**Which of the oxygen-doped crystals has the wanted change in volume per atom**

We search 10 oxygen-doped crystals for a change in volume per atom of 0.460 %, within 0.080 %. Candidates are calculated one by one with PBEsol in VASP.

From earlier calculations, the candidates have these distances to the site's neighbours:

```
candidate  crystal structure                                                                defect  mean distance to neighbours (Å)
Sc3Al2N5                R-3m                                             O-doped, cell of 40 atoms                             2.20
Cs3BrCl2               P-3m1                                             O-doped, cell of 24 atoms                             3.26
HfNbN2                 P-6m2                                             O-doped, cell of 36 atoms                             2.26
AlN                 wurtzite  O-doped, +0.75% biaxial strain in the (0001) plane, cell of 36 atoms                             1.95
Sc3InN4                 Pmmm                                             O-doped, cell of 32 atoms                             2.34
ScZrAgS4                Imma                                             O-doped, cell of 28 atoms                             2.34
Na2Mn2AsP               P4mm                                             O-doped, cell of 24 atoms                             1.96
TaN                NiAs type   O-doped, −1.5% biaxial strain in the (0001) plane, cell of 36 atoms                             2.24
Ga2InN3               P6_3mc                                             O-doped, cell of 36 atoms                             2.11
ZrN                rock salt                                             O-doped, cell of 32 atoms                             2.36
```

Earlier results for oxygen-doped crystals link the two properties: a larger distance to the site's neighbours usually means a smaller change in volume per atom. We use this to choose.

The first calculation, for O-doped AlN, gives a change in volume per atom of 0.677 %. Since the value is too high, the next candidate has a larger distance to the site's neighbours. That is O-doped Na2Mn2AsP, with 1.96 Å. Its result is 1.254 %. With O-doped Na2Mn2AsP, the value moved away from the target. So the distance to the site's neighbours does not settle the result by itself. We keep searching. Since the value is too high, the next candidate has a larger distance to the site's neighbours. That is O-doped TaN, with 2.24 Å. Its result is 0.318 %. Assuming a straight line through the last two results, the target lies at a distance to the site's neighbours of about 2.20 Å. We pick O-doped Sc3Al2N5, whose distance to the site's neighbours of 2.20 Å is closest, and get -0.196 %. O-doped Sc3Al2N5 breaks the rule, since its result moved away from the target. The distance to the site's neighbours alone does not decide. We continue. Since the value is too low, the next candidate has a smaller distance to the site's neighbours. That is O-doped Ga2InN3, with 2.11 Å. Its result is 0.492 %. So this crystal is the one. The search took five runs.